In-plane stress of TaWMo2 (P2/m) as a function of biaxial strain in the (001) plane

The biaxial strain in the (001) plane required for TaWMo2 (P2/m) to have an in-plane stress of 4.3 GPa, within a tolerance of 0.8 GPa, is found through a series of PBE calculations in GPAW 26.7.0. Calculations are available only at the settings -2, -1, +1 and +2 %.

The search begins at -2 %, where the result is -8.6 GPa.

The value obtained so far is too low. Since more stretching needs more tensile stress, the next run uses +1 %, which gives 4.0 GPa. This is within the tolerance, and the search ends after two runs.